# Exercise: choosing among crystals of space group F-43m by band gap

Exercise: which of 10 crystals of space group F-43m has a band gap of 1.30 eV, within 0.20 eV? The band gap is calculated with HSE06@PBE in GPAW, one candidate at a time. The structures had been relaxed beforehand with a different method, r2SCAN.

The candidates, with their known mean atomic mass:

| candidate | mean atomic mass (u) |
|---|---|
| CsRbIn2Cl6 | 66.1 |
| SrCaZrHfO6 | 49.3 |
| MgIn4CdSe8 | 87.7 |
| BaNaHfBiO6 | 64.4 |
| ZnIn4CdS8 | 63.8 |
| GeSn5N8 | 55.6 |
| SrCaHfPbO6 | 60.9 |
| NaCaHfNbO6 | 43.0 |
| ZnCdRh4O8 | 51.2 |
| TlClO4 | 50.6 |

Earlier results for crystals of space group F-43m show mean atomic mass and band gap mostly moving in opposite directions: a higher mean atomic mass, a smaller band gap. The next candidate is chosen accordingly.

The first candidate is NaCaHfNbO6, with a band gap of 4.44 eV. To bring the value down, we choose a higher mean atomic mass. CsRbIn2Cl6 has 66.1 u and gives 2.11 eV. Too high, so the next pick has a higher mean atomic mass: MgIn4CdSe8, 87.7 u, giving 1.24 eV. MgIn4CdSe8 meets the target with 1.24 eV, after three runs.